### Selecting one of the crystals of three elements by its cohesive energy

Which of 11 crystals of three elements has a cohesive energy of 4.9 eV/atom, within 0.1 eV/atom? To answer this, we calculate the cohesive energy of one candidate after another with PBE+D3(BJ) in the unnamed plane-wave code. The known values of the mean atomic mass for the candidates are given in the following table.

| candidate | mean atomic mass (u) |
|---|---|
| ZrGeTe (P4/nmm) | 97.15 |
| CsGeBr3 (Pm-3m) | 89.05 |
| GeSb2Te4 (R3m) | 118.08 |
| CsCaF3 (cubic perovskite) | 46.00 |
| SnSeS (P3m1) | 76.58 |
| MgO2H2 (P-3m1) | 11.66 |
| HfSiO4 (I4_1/amd) | 45.10 |
| ZnSnN2 (Pna2_1) | 53.03 |
| Ge2Sb2Te5 (Cm) | 114.09 |
| GeSb2Te4 (R-3m) | 118.08 |
| LiInTe2 (chalcopyrite) | 94.24 |

For crystals of three elements, earlier results indicate that the cohesive energy is mostly lower where the mean atomic mass is higher. The choice of candidate is guided accordingly. The first candidate is LiInTe2. Its cohesive energy comes out as 3.1 eV/atom. Too low a value calls for a lower mean atomic mass. The next candidate is HfSiO4, at 45.10 u, and it yields 7.2 eV/atom. Assuming a straight-line relation between the last two results, we arrive at a mean atomic mass of about 72.67 u. Taking SnSeS, at 76.58 u the nearest remaining, we find 3.6 eV/atom. The last two results suggest, on a straight line, a mean atomic mass of about 65.21 u. We therefore calculate ZnSnN2, whose mean atomic mass of 53.03 u is the closest remaining, and obtain 3.9 eV/atom. This is too low, so a crystal with a lower mean atomic mass is taken next: CsCaF3, with a mean atomic mass of 46.00 u. It gives 4.8 eV/atom. The value is within the tolerance of the target, and this crystal is the one sought.